The task is to find which of 9 crystals of space group Cmmm that contain oxygen has a mean nearest-neighbour distance of 2.181 Å, within 0.008 Å. For this, the mean nearest-neighbour distance of one candidate after another is calculated with PBEsol, using VASP 6.6.1.

For all candidates, the mean atomic mass is known in advance. It is given in the table below.

| candidate | mean atomic mass (u) |
|---|---|
| GeSn3O8 | 46.40 |
| ZrSn2O | 86.16 |
| NbTlO4 | 60.21 |
| La2TaAlO7 | 54.34 |
| NbGaO4 | 37.77 |
| VTeO | 64.85 |
| NbInO4 | 45.29 |
| ZrHf2VO8 | 52.26 |
| NbV2RuO8 | 35.32 |

From earlier results it is known that, for crystals of space group Cmmm that contain oxygen, the mean nearest-neighbour distance is mostly larger when the mean atomic mass is higher. This rule, which is limited to crystals of space group Cmmm that contain oxygen, is followed here.

The search is started with GeSn3O8. Its mean nearest-neighbour distance comes out as 1.974 Å. This result is too low, so a crystal with a higher mean atomic mass is chosen next: VTeO, whose mean atomic mass is 64.85 u. It gives 2.181 Å. This result lies within the tolerance, and the search among the crystals is stopped here after two runs.